Calculations with HSE06@PBE in GPAW were run to find the shear strain between [010] and [100] that brought the minimum direct gap of AlGaInSb3 (Imm2) to 0.874 eV within 0.006 eV. The geometries used were taken from prior relaxations with PBEsol. No runs could be made outside the settings 0, +1.5, +3 and +4.5 %.

The search started at +1.5 %, which gave 0.840 eV. This was too low. With only one run, the direction was not yet known, so a second run was made at +4.5 %. It gave 0.753 eV.

A straight line through the last two runs reached the target at about +0.3 %. The nearest available setting was 0 %, which gave 0.877 eV. That value lay within the tolerance, and the search was closed.